We searched for the strain along [010] under uniaxial stress that brings the volume per atom of LiNbO3 (P2_1/c) to 11.989 Å³ within 0.008 Å³, using PBEsol in Quantum ESPRESSO. The calculations are limited to -3, -1.5, 0, +1.5 and +3 %.

The first run, at 0 %, gives 11.952 Å³.

The value so far is too low. Since stretching a crystal usually gives it more volume, the next setting is +1.5 %, which gives 11.988 Å³. This lies close enough to the target of 11.989 Å³, and the search is complete after two runs.